The substitution energy should be -1.703 eV, within 0.100 eV. Candidates: 12 point defects in crystals that contain nitrogen, calculated in turn with PET-MAD-S 1.6+D3(BJ) in UPET 0.3.1.

The table lists the change in volume per atom of each candidate, taken from earlier calculations.

```
candidate     crystal structure                                                               defect  change in volume (%)
Si5GeN8                     I-4                                           Ga-doped, cell of 28 atoms                   1.9
Y2ScGaN4                   R-3m                                           Al-doped, cell of 32 atoms                  -0.9
Y2ScInN4                    R3m                                           Al-doped, cell of 32 atoms                  -2.0
GaIn3N4                      Cm  Ge-doped, +1.2% biaxial strain in the (001) plane, cell of 32 atoms                  -0.1
Al2Ga3InN6                   Pm                                           Pb-doped, cell of 24 atoms                   4.6
Al2PN                      P3m1                                           Pb-doped, cell of 36 atoms                   3.8
InN                 zinc blende                                           Si-doped, cell of 32 atoms                   4.0
Y3Al2GaIn2N8                 Cm                                           Ca-doped, cell of 32 atoms                  -0.6
Sc2Ga3InN6                   Pm                                           Sn-doped, cell of 24 atoms                   2.4
Sc3AlN4                  I4/mmm                                           Zr-doped, cell of 32 atoms                   0.8
ScAlN2                     R-3m                                           Ge-doped, cell of 28 atoms                   0.7
HfIN                       R-3m                                            Y-doped, cell of 24 atoms                   1.6
```

Among point defects in crystals that contain nitrogen, a larger change in volume per atom has mostly gone with a higher substitution energy in earlier results. The search uses this to pick candidates.

The search starts at Pb-doped Al2Ga3InN6, which gives a substitution energy of 5.374 eV. Above target. Next is Al-doped Y2ScInN4, with a smaller change in volume per atom of -2.0 %: -1.748 eV. The result is close enough to -1.703 eV, and the search ends with this crystal.